# The density of CdHgTeSe (R3m) as a function of the pressure

A search was made for the pressure at which the density of CdHgTeSe (R3m) equals 6.501 g/cm³ to within 0.030 g/cm³, using RPBE as implemented in GPAW. Calculations are available only at 0, 1, 2 and 3 GPa, so the search is confined to these settings.

The search begins at 0 GPa, where the value is 6.229 g/cm³.
Because pressure raises the density, a result that is too low points to the side of the range where 1 GPa lies, and the run at that setting gave 6.405 g/cm³.
Drawing a straight line through the last two points suggests a setting of about 1.5 GPa. The calculation at 2 GPa, the nearest possible value, gives 6.565 g/cm³.
Although the target of 6.501 g/cm³ lies between the values obtained at the neighbouring settings 1 GPa and 2 GPa, neither value is within the tolerance, so the search found no setting. The nearest result, 6.565 g/cm³, belongs to 2 GPa, and interpolating along a straight line gives about 1.6 GPa as the point where the target would be reached.